### Finding a crystal with a set maximum zone-centre phonon frequency without LO shift among crystals of space group P6/mmm

Which of 11 crystals of space group P6/mmm reaches a maximum zone-centre phonon frequency without LO shift of 1019.25 cm⁻¹, within 30.00 cm⁻¹? We answer this with WC in SIESTA 5.4.2, calculating one candidate at a time.

The table below lists the mean atomic mass of each candidate, which is already known.

```
candidate  mean atomic mass (u)
LiC6                       11.3
LaZn3C2                    59.8
LaH2F                      40.0
ScNbB4                     30.2
AlB2                       16.2
HfTiB4                     44.9
LaCo3Si2                   62.0
ScZn3C2                    44.2
MgB2                       15.3
YZn3C2                     51.5
WO3                        58.0
```

Earlier results for crystals of space group P6/mmm show that those with a higher mean atomic mass mostly have a lower maximum zone-centre phonon frequency without LO shift. This guides the choice among the candidates. First, we calculate YZn3C2 and obtain 403.84 cm⁻¹. That is too low, so the next candidate has a lower mean atomic mass: AlB2, at 16.2 u. It gives 1002.48 cm⁻¹. This is the crystal the search looks for, so the search stops.